### Target lattice parameter a of MgTe (wurtzite): search over pressure

At which pressure does the lattice parameter a of MgTe (wurtzite) reach 4.488 Å, within 0.010 Å? This is determined by calculations with PBE in the unnamed code. No settings other than 0, 1.5, 3 and 6 GPa were considered in the calculations.

At 0 GPa, the first run yields 4.609 Å. The next run used 3 GPa, which gave 4.494 Å. This setting was chosen on the side indicated by physics, since pressure usually shortens the lattice parameters and the preceding value was too high. The target 4.488 Å is thereby reached within the tolerance, and no further runs were made.